At which strain along [100] under uniaxial stress does the mean nearest-neighbour distance of KNbO3 (Amm2) reach 2.086 Å, within 0.001 Å? Calculations with PBE in VASP answer this. Runs are available only at -2, -1, 0, +1 and +2 %.

The run at 0 % comes first and gives 2.076 Å. Because stretching a crystal usually moves its atoms apart, a result that is too low points to +1 %. That run gives 2.084 Å. Continuing in the same direction to +2 % gives 2.091 Å, since the last step was not enough. The search ends without a match. The target, 2.086 Å, lies between the results for the neighbouring settings +1 % and +2 %, yet both miss it by more than the tolerance. +1 % comes closest, at 2.084 Å. Linear interpolation puts the target near +1.3 %.